Which of 14 crystals that contain mercury has an elastic constant C13 of 10.4 GPa, within 1.0 GPa? The elastic constant C13 is calculated with PET-OMat-S in UPET, one candidate at a time. Known volumes per atom of the candidates, from earlier calculations:

```json
[
  {"candidate": "Zn2HgS3 (I-4m2)", "volume per atom (Å³)": 22.260},
  {"candidate": "Cd7HgSe8 (P3m1)", "volume per atom (Å³)": 30.017},
  {"candidate": "Mg3Cd4HgSe4S4 (P3m1)", "volume per atom (Å³)": 26.948},
  {"candidate": "Hg4TeSe2S (P4/mmm)", "volume per atom (Å³)": 25.306},
  {"candidate": "Cd2HgTe2Se (I-4m2)", "volume per atom (Å³)": 34.296},
  {"candidate": "Zn3Hg5SeS7 (P3m1)", "volume per atom (Å³)": 24.770},
  {"candidate": "Mg4HgTe5 (I-4)", "volume per atom (Å³)": 35.005},
  {"candidate": "Hg5Te2S3 (I-4m2)", "volume per atom (Å³)": 30.714},
  {"candidate": "CdCu2HgS4 (P3m1)", "volume per atom (Å³)": 21.686},
  {"candidate": "MgZnHgTe3 (P3m1)", "volume per atom (Å³)": 33.627},
  {"candidate": "HgPbTeS (P3m1)", "volume per atom (Å³)": 35.852},
  {"candidate": "Mg2Zn2HgTe5 (R3m)", "volume per atom (Å³)": 32.985},
  {"candidate": "Hg5Se3S2 (I-4m2)", "volume per atom (Å³)": 29.255},
  {"candidate": "Cs2HgPbBr6 (P4/mmm)", "volume per atom (Å³)": 40.058}
]
```

For crystals that contain mercury, earlier results link a larger volume per atom mostly to a lower elastic constant C13. The next candidate is picked accordingly.

Zn2HgS3 comes first and yields 50.8 GPa.

Above the target, so a larger volume per atom is needed: Cs2HgPbBr6, at 40.058 Å³, gives 10.7 GPa.

The result meets 10.4 GPa within the tolerance, and this crystal is the one looked for.